The question is at which thickness of a film with (11-20) faces the ionisation energy of Ga2AsP (R3m) reaches 5.127 eV, within 0.004 eV. We answer it with PBE calculations in GPAW 26.7.0. Keep in mind that calculations are possible at 5.9, 7.8, 9.8 and 11.8 Å and at no other settings.

We begin with 5.9 Å, which yields 5.216 eV.

The first run used a setting at one end of the available range, and its result came out too high. Only settings on one side are left to try, so the next run uses 9.8 Å. It gives 5.129 eV.

That is close enough to the target, and no further run is needed.